The question addressed is which pressure gives CoSO4 (Cmcm) a lattice parameter b of 7.856 Å to within 0.009 Å. The answer comes from a series of PET-OMat-S calculations in UPET. The available settings are 0, 1.5, 3 and 4.5 GPa, and runs at any other setting are not possible.

The first run, at 0 GPa, gives 8.026 Å. It is known that pressure usually shortens the lattice parameters. With the value so far too high, the workflow continues on the side this indicates and calculates 3 GPa, which yields 7.907 Å. A straight line through the last two runs reaches the target at about 4.3 GPa. The nearest available setting is 4.5 GPa, which gives 7.855 Å. Since the result falls inside the tolerance, the search is complete after three runs.